### AlP (wurtzite): finding the thickness of a film with (10-10) faces that gives the wanted minimum direct gap

We want the minimum direct gap of AlP (wurtzite) to be 1.952 eV, give or take 0.006 eV. The setting we change is the thickness of a film with (10-10) faces. Each run is a PBE calculation in Quantum ESPRESSO. Pick from 6.7, 10.1, 13.5 and 16.8 Å. Those are the only settings we can run.

Our first setting is 16.8 Å. It gives 1.934 eV.

The first run sat at one end of the settings, and the value was too low. There is nowhere to go but the other way. So the next run uses 10.1 Å, which gives 1.950 eV. The search ends here, after two runs, since this result meets the target within the tolerance.